The question was which of these 9 crystals of space group Pm has a Debye temperature of 384.7 K, give or take 10.0 K. I ran the candidates one by one with SevenNet-l3i5 in SevenNet 0.13.0.

These are the known mean atomic masses of the candidates:

| candidate | mean atomic mass (u) |
|---|---|
| Mg3CdHg2Te6 | 113 |
| CoNi3Si3Ge | 49 |
| HfTiCr2N2 | 60 |
| Fe2Ni8PdPt | 74 |
| Al7Co4NiPt2 | 62 |
| ZnAl6SnN8 | 29 |
| Mg3CdCu2Te6 | 90 |
| AlGa2InO6 | 38 |
| Ti4W3MoSi8 | 66 |

For crystals of space group Pm, earlier results show a clear trend. A higher mean atomic mass usually means a lower Debye temperature. So I picked candidates with that in mind.

The first candidate was Mg3CdCu2Te6. Its Debye temperature came out at 163.5 K. The value was too low, so the next candidate needed a lower mean atomic mass. HfTiCr2N2 has 60 u. Its result was 383.0 K. That matches 384.7 K within the tolerance. This is the one. It took two runs.